### The density of Zr2HfSnS8 (I-4) as a function of the pressure

Using VASP 6.6.1 with PBEsol, we search for the pressure at which the density of Zr2HfSnS8 (I-4) comes to 5.22 g/cm³ within 0.01 g/cm³. We can run calculations at 0, 1, 2 and 4 GPa, and at no other settings.

The search begins at 0 GPa, with a result of 5.02 g/cm³. It is well established that pressure raises the density. With the current value too low, the sensible next choice is 1 GPa, and it yields 5.07 g/cm³. From a linear estimate based on the last two runs, the target lies at about 4.0 GPa. Running at 4 GPa, the nearest available setting, yields 5.21 g/cm³. That is within the tolerance, so the search stops here.